### Worked example: a target band gap among crystals of four elements

Which of these 9 crystals of four elements reaches a band gap of 2.02 eV, within 0.10 eV? Candidates are calculated singly with vdW-DF3-opt1 in Quantum ESPRESSO 7.5. All crystal structures had first been relaxed with HSE06. The table below lists the mean atomic mass of each candidate, known in advance.

| candidate | structure | mean atomic mass (u) |
|---|---|---|
| In4CdP4S | R3m | 72.8 |
| ZnInAgTe3 | Cm | 111.8 |
| La2MgSiO6 | R-3 | 42.6 |
| La2TaNbS8 | C2 | 67.3 |
| AlAgHg2S4 | I-42m | 83.0 |
| Zn2GaNO2 | Cmc2_1 | 41.1 |
| TaVBi2O8 | I-4m2 | 64.8 |
| NbAlPb2O6 | Fm-3m | 63.0 |
| La2SeNF | C2/m | 78.0 |

Guide: in earlier results for crystals of four elements, the band gap is mostly smaller where the mean atomic mass is higher.

1. Calculating TaVBi2O8 first yields a band gap of 2.90 eV.
2. The result is above the target, so we move to a higher mean atomic mass and take La2SeNF, at 78.0 u. Result: 1.96 eV.

Its value matches 2.02 eV within the tolerance, so this is the crystal looked for.